**Volume per atom of SnO2 (rutile) tuned by pressure**

Goal: a volume per atom of 11.66 Å³ (within 0.04 Å³) for SnO2 (rutile), to be reached by adjusting the pressure. All runs used PBEsol in VASP. We could run the calculations at 0, 5, 10 and 15 GPa, and at no other settings.

First run at 0 GPa: 12.21 Å³. Since the value was too high and pressure lowers the volume per atom, the setting was moved to 10 GPa. That run gave 11.65 Å³. This result was close enough to the target of 11.66 Å³, within the tolerance, and the search was finished.